This section determines, by PBE calculations in Quantum ESPRESSO, the pressure for which the volume per atom of MgSiN2 (I-42d) is 10.724 Å³, within 0.030 Å³. No settings other than 0, 2.5, 5 and 7.5 GPa are accessible to calculation.

The first run, at 2.5 GPa, gives 10.666 Å³.

At this stage the result was too low. It is known that pressure lowers the volume per atom. Accordingly, the search moved to 0 GPa, where the calculated value was 10.818 Å³.

Between the adjacent settings 0 GPa and 2.5 GPa the calculated value passes the target of 10.724 Å³, but neither result is within the tolerance. Interpolating linearly gives an estimated setting of about 1.5 GPa. The closest result obtained is that for 2.5 GPa, 10.666 Å³.